GPAW 26.7.0 calculations with r2SCAN guide the search. The target is an ionisation energy of 6.457 eV for ZrHf2Se2S4 (single layer), within 0.004 eV. We vary the strain along a shortest lattice vector under uniaxial stress. We restrict the search to the settings we can compute, which are 0, +0.8, +1.6 and +3.2 %.

The first run, at 0 %, gives 6.345 eV. With the first run placed at the extreme end of the range and its result too low, the search could only move in one direction. +0.8 % was therefore tried next, giving 6.402 eV. The linear estimate from the last two runs is about +1.57 %. The nearest setting we can use is +1.6 %. The result is 6.457 eV. That is close enough to 6.457 eV, and we stop here after three runs.